Finding the pressure at which Fe6TeSe5 (R32) reaches a target maximum atomic spin moment

The aim was to find the pressure that brings the maximum atomic spin moment of Fe6TeSe5 (R32) to 2.463 μB, within a tolerance of 0.020 μB, on the basis of PBE calculations carried out in Quantum ESPRESSO. Runs can be carried out only at 0, 2, 4 and 8 GPa, with no intermediate settings.

At 2 GPa, the initial run returns 2.721 μB. The result lies above the target. Because the direction of change is not yet known, a second run at 8 GPa was performed, which gives 2.465 μB. The value is within the tolerance, which ends the search.